# Minimum direct gap among crystals that contain zinc

We look among 12 crystals that contain zinc for one with a minimum direct gap of 4.5 eV, within 0.1 eV. Each candidate is calculated separately with PBE in FLEUR. The structures used here were not relaxed with the same method: they had been relaxed with PBEsol beforehand.

For each candidate we already have the mean atomic mass, which is shown here.

| candidate | structure | mean atomic mass (u) |
|---|---|---|
| Mg3Zn2O5 | R-3m | 28 |
| ZnGeN2 | R-3m | 42 |
| LiZnP | half-Heusler | 34 |
| Ba2ZnTeO6 | Fm-3m | 56 |
| CaZnF4 | Cmmm | 30 |
| Mg2ZnCdS4 | R-3m | 44 |
| Na2HfZnO4 | C2/m | 44 |
| ZnBeS2 | P3m1 | 35 |
| MgZnO2 | P4/mmm | 30 |
| Mg6ZnCdO8 | P4/mmm | 28 |
| Zn3CdO4 | P-43m | 47 |
| MgZnAl4O8 | F-43m | 23 |

Previous results for crystals that contain zinc indicate that the minimum direct gap is mostly smaller when the mean atomic mass is higher. That helps us choose among the candidates.

The first candidate is ZnGeN2, and its minimum direct gap comes out as 1.1 eV. With the value too low, the next choice is Mg3Zn2O5, which has a lower mean atomic mass of 28 u and gives 2.5 eV. As the value falls short of the target, the next candidate is chosen with a lower mean atomic mass. This is MgZnAl4O8 (23 u), which yields 4.5 eV. That makes it the crystal we set out to find.